Screening crystals that contain molybdenum for a target Debye temperature

Among 13 crystals that contain molybdenum, the aim is to find one with a Debye temperature of 444.51 K, within 10.00 K. The Debye temperature is calculated with MACE-MPA-0 in MACE 0.3.16, one candidate at a time. The mean atomic mass is already known for every candidate. The table below lists it.

| candidate | mean atomic mass (u) |
|---|---|
| VMo2N3 (P-6m2) | 47 |
| Zr2V3W4Mo (Cmm2) | 117 |
| AlMo (Cmmm) | 61 |
| Re2MoO9 (Cmmm) | 51 |
| Al2Fe3Mo3 (R-3m) | 64 |
| WMoSiC (P3m1) | 80 |
| TiCoMo (Ima2) | 68 |
| ZrVMoSi6 (P2) | 45 |
| NiMo3 (Pm-3n) | 87 |
| NiMo3 (Cu3Au type) | 87 |
| CrMoP2 (P-6m2) | 52 |
| Zr2TiMoSi4 (Pm) | 55 |
| ZrTiMoN3 (Pm) | 46 |

In crystals that contain molybdenum, the Debye temperature and the mean atomic mass have mostly varied in opposite directions in earlier results. The search relies on this tendency when choosing candidates.

The first candidate is Zr2TiMoSi4. Its Debye temperature comes out as 526.12 K. This result is too high. A crystal with a higher mean atomic mass is taken next. This is Al2Fe3Mo3, with a mean atomic mass of 64 u, and it gives 342.20 K. A straight line through the last two results puts the target at a mean atomic mass of about 59 u. Of the remaining candidates, AlMo comes nearest, with 61 u. It gives 444.04 K. It meets the target of 444.51 K within the tolerance. The search ends after three runs.